# The share of Na replaced by Li at which NaNbN2 (R-3m) reaches a target mean nearest-neighbour distance

For NaNbN2 (R-3m), we search for the share of Na replaced by Li that gives a mean nearest-neighbour distance of 2.1292 Å, within 0.0030 Å, using PBEsol as implemented in VASP 6.6.1. We compute this quantity only at 0, 25, 50, 75 and 100 %.

The first run, at 50 %, gives 2.1633 Å. This is too high, and a single run does not show which way to go, so we add a second run at 75 %, which gives 2.1448 Å. A straight line through the last two runs reaches the target at about 96 %. The nearest available setting, 100 %, gives 2.1292 Å. This result lies within the tolerance, and the search ends.